A target transverse speed of sound among crystals that contain lead

Goal: a transverse speed of sound of 2.29 km/s (tolerance 0.03 km/s) among 14 crystals that contain lead. Method: PBEsol in the unnamed code, one candidate per run.

I list the candidates with their mean atomic mass, which was available before the search.

\begin{tabular}{lrr}
\hline
candidate & structure & mean atomic mass (u) \\
\hline
Si3Ge6SnPb2 & P31m & 88 \\
TiSnPb2O6 & Fm-3m & 68 \\
ScTaPb2O6 & Amm2 & 74 \\
Sn3PbSeS3 & Immm & 92 \\
ZnPdRuPb & P4mm & 120 \\
Sn9Pb3O16 & C222 & 69 \\
ZnCu2PbSe2S2 & Fmm2 & 78 \\
SnPb3Se4 & Cmmm & 132 \\
La5Pb3Br & P6\_3/mcm & 155 \\
LaAuPb & P6\_3mc & 181 \\
MgPb2SeS2 & P-3m1 & 97 \\
PbSnS2 & P4/mmm & 98 \\
SnPb3Te4 & C2/m & 156 \\
Si3GePb2C6 & P31m & 54 \\
\hline
\end{tabular}

For crystals that contain lead, earlier results show that a higher mean atomic mass mostly goes with a lower transverse speed of sound, and I choose the next candidate on that basis.

1. I started with ScTaPb2O6 and obtained 2.43 km/s.
2. Since the value exceeds the target, I took Si3Ge6SnPb2, whose mean atomic mass is higher at 88 u. The result was 2.34 km/s.
3. From a straight line through the last two results, the target lies at a mean atomic mass of about 96 u. The run for MgPb2SeS2, the nearest remaining candidate at 97 u, gave 2.13 km/s.
4. By a linear estimate from the last two results, the target corresponds to a mean atomic mass near 90 u. The closest candidate left is Sn3PbSeS3, at 92 u. It gave 2.27 km/s.

This crystal is the one I was looking for.